We looked for the pressure at which the volume per atom of P (black phosphorus) comes to 15.86 Å³, allowing a tolerance of 0.20 Å³. Each run used PBE+D3(BJ) in the unnamed code. Bear in mind that we can only look at 0, 3, 7 and 15 GPa, since those are the settings for which runs can be done here.

Starting from 0 GPa, the first result is 17.63 Å³. The value so far is too high. Since pressure lowers the volume per atom, the next setting to try is 7 GPa, which gives 14.78 Å³.

A straight-line estimate through the last two runs lands at about 4.3 GPa. Since 3 GPa is the nearest available setting, that was run next, giving 15.99 Å³. This is within the tolerance of the target, so the search stops here after three runs.